We look for the pressure that brings the lattice parameter c of Ir (hcp) to 4.4435 Å, with a tolerance of 0.0040 Å, using PET-OMat-S calculations in UPET 0.3.1. The runs are restricted to 0, 5, 10, 15 and 20 GPa, and no other settings can be used.

The first calculation is made at 5 GPa and gives 4.4228 Å.

At this stage the value is too low. We know that pressure usually shortens the lattice parameters, so we move to 0 GPa and obtain 4.4449 Å. That is within the tolerance, so the search finishes after two runs.